## Finding the pressure at which NbAsP (Cm) reaches a chosen lattice parameter b

We wish to determine the pressure that brings the lattice parameter b of NbAsP (Cm) to 3.25 Å, to within 0.01 Å. The calculations are made in VASP 6.6.1 with PBEsol. The available settings are limited to 0, 4, 8 and 12 GPa, and the answer must be sought among these.

At 4 GPa, the calculated value is 3.27 Å. Our result is too high, and we use what is known to decide the next step. As pressure usually shortens the lattice parameters, the appropriate setting is 8 GPa. With it we obtain 3.24 Å. With this result the target is met within the tolerance. In total the search required two runs.